**CdSe (zinc blende): setting the volume per atom by pressure**

The task: find the pressure at which the volume per atom of CdSe (zinc blende) comes to 30.85 Å³, within 0.20 Å³. The runs use PBE in the unnamed plane-wave code. We may pick from -2, -1, 0, 0.9, 2.1, 4.5, 9, 15 and 22.5 GPa. No other setting can be run.

First try: 15 GPa. This gives 24.18 Å³. Our value is too low. Because pressure lowers the volume per atom, the search moves toward 0.9 GPa. That run gives 29.17 Å³.

Draw a straight line through the last two results. It hits the target at about −3.85 GPa. We run the nearest setting, −2 GPa, and get 31.28 Å³. A straight line through the last two runs reaches the target near −1.41 GPa. The closest available setting is −1 GPa. It gives 30.45 Å³. Between −2 GPa and −1 GPa lies the target, 30.85 Å³. These two settings are neighbours. Yet neither result is within the tolerance. The nearer one is −1 GPa, giving 30.45 Å³. Drawing a straight line between them, the target is reached at about −1.48 GPa.